Among 12 crystals that contain antimony, a crystal is sought whose minimum direct gap lies within 0.08 eV of 2.23 eV. The minimum direct gap is obtained candidate by candidate from rev-vdW-DF2 calculations in CP2K 2026.2. For all candidates the mean atomic mass is available in advance. The values are as follows.

```
candidate              mean atomic mass (u)
BSb (zinc blende)                     66.28
K2CuSbCl6 (Fm-3m)                     47.62
GeBi3SbS7 (P3m1)                      87.15
Ag2PbSbI (P3m1)                      134.32
CaSb2O6 (P-31m)                       42.18
Al4Bi2SbP (Pmm2)                      84.83
SrMg2Sb2 (P-3m1)                      75.95
Ge2Sb2S5 (Cm)                         61.01
Sc3GeSbSe7 (P3m1)                     73.50
Al2Ga2SbAs3 (P-4m2)                   67.49
PbSb2O6 (P-31m)                       60.75
ScPtSb (half-Heusler)                120.60
```

Among crystals that contain antimony, earlier results indicate that a higher mean atomic mass mostly goes with a smaller minimum direct gap. The selection of candidates is guided accordingly.

1. The search started from Sc3GeSbSe7, for which the calculated minimum direct gap is 0.92 eV.
2. Since the value falls short of the target, the next candidate was chosen with a lower mean atomic mass. This is CaSb2O6, at 42.18 u, and the result was 2.24 eV.

This crystal is therefore the one sought, and the search is concluded after two runs.